**Determination of the biaxial strain in the (001) plane yielding a specified maximum zone-centre phonon frequency without LO shift for Si7Ge (P-43m)**

A maximum zone-centre phonon frequency without LO shift of 500 cm⁻¹, within 1 cm⁻¹, was sought for Si7Ge (P-43m) by varying the biaxial strain in the (001) plane. All runs were performed with PET-OMat-S in UPET. Calculations can be performed only at the following settings: -2.25, -1.5, -0.75 and 0 %.

The first run, at -2.25 %, gave 510 cm⁻¹. With the first run placed at the end of the range and its value found to be too high, the settings on one side were excluded. The calculation at -0.75 % followed and gave 500 cm⁻¹. The value agrees with the target of 500 cm⁻¹ within the tolerance, and the search was therefore stopped after two runs.